Matching a required band gap within a set of crystals that contain sodium

From 13 crystals that contain sodium, a crystal is to be identified whose band gap is 0.816 eV, within 0.080 eV. The band gap is obtained one candidate at a time from LDA calculations in Quantum ESPRESSO 7.5. The crystal structures had been relaxed with PBEsol before these calculations.

The candidates are listed below together with their known mean atomic mass.

| candidate | mean atomic mass (u) |
|---|---|
| Na3SbSe4 (I-43m) | 63.3 |
| Na3PSe2S2 (P2_1) | 40.3 |
| Na4SrCaV8O24 (P422) | 26.6 |
| NaAgCl2 (P4/mmm) | 50.4 |
| Na5LiS6 (Amm2) | 26.2 |
| Na3SbS3 (R3c) | 41.0 |
| NaLi2CuO2 (I4mm) | 22.1 |
| KNaTaNbO6 (Pmmm) | 43.2 |
| NaSrSb (P-62m) | 77.5 |
| NaNbO3 (Amm2) | 32.8 |
| NaYSe2 (R-3m) | 67.5 |
| Cs2NaFeF6 (Fm-3m) | 45.9 |
| NaCNO (R3m) | 16.3 |

Among crystals that contain sodium, the band gap has in earlier results mostly fallen as the mean atomic mass rises, and the search is guided accordingly.

The first crystal calculated is Na3SbS3, with a result of 2.340 eV. As the value exceeds the target, the next candidate should have a higher mean atomic mass. This is Na3SbSe4, at 63.3 u, which gives 0.776 eV. This lies within the tolerance, and the crystal is accordingly the one sought.